The objective is to find, among 10 crystals of space group I-42d, a crystal whose formation energy is -0.21 eV/atom within 0.05 eV/atom. Each candidate is calculated separately with mBEEF in VASP 6.6.1.

The table below lists the volume per atom of each candidate, as known from earlier calculations.

| candidate | volume per atom (Å³) |
|---|---|
| CdSiAs2 | 23.93 |
| CdZnS2 | 22.60 |
| ZnGeP2 | 19.97 |
| SiSnAs2 | 24.30 |
| MgZnS2 | 21.38 |
| LiGaS2 | 19.78 |
| SiPbAs2 | 25.43 |
| CdSiSb2 | 30.01 |
| ZnBeS2 | 16.97 |
| ZnGeSb2 | 28.52 |

Within crystals of space group I-42d, earlier results show a higher formation energy for most of those with a larger volume per atom. This serves as a guide in choosing among the candidates.

1. The first candidate is SiPbAs2, whose formation energy comes out as 0.03 eV/atom.
2. To lower the result, the next crystal has a smaller volume per atom: CdSiAs2, at 23.93 Å³. Its calculation gives -0.19 eV/atom.

This is the crystal that was sought, and the search ends.